A crystal with a set volume per atom among crystals of space group P3m1 that contain bromine

Search over 12 crystals of space group P3m1 that contain bromine. Target volume per atom: 28.12 Å³ within 0.40 Å³. Each candidate is a separate PBE+D3(BJ) calculation in VASP. Known mean atomic mass of each candidate:

| candidate | mean atomic mass (u) |
|---|---|
| NbAsBr | 82.58 |
| NbBiBr | 127.26 |
| Be2BiBr | 76.73 |
| NbPBr | 67.93 |
| VAsBr | 68.59 |
| NaInBr4 | 76.24 |
| Li2CuBr2Cl | 45.45 |
| NbSbBr | 98.19 |
| WAsBr | 112.89 |
| NbBrN | 62.27 |
| PtPBr | 101.99 |
| AgHgIBr | 128.82 |

Known trend for crystals of space group P3m1 that contain bromine: mean atomic mass and volume per atom mostly rise together. The choice of candidates follows this. Starting candidate: NbAsBr, with 21.11 Å³. The value is too low, so the search moves to a higher mean atomic mass. AgHgIBr has 128.82 u, and its result is 29.51 Å³. By a straight line through the last two points, the target lies at a mean atomic mass of about 121.17 u. The next pick is NbBiBr (127.26 u), which gives 24.19 Å³. No crystal found. Expected mean atomic mass: between 127.26 u and 128.82 u, going by the results and the rule used to guide the search. No candidate left to try lies in that interval. Best result was AgHgIBr, with 29.51 Å³.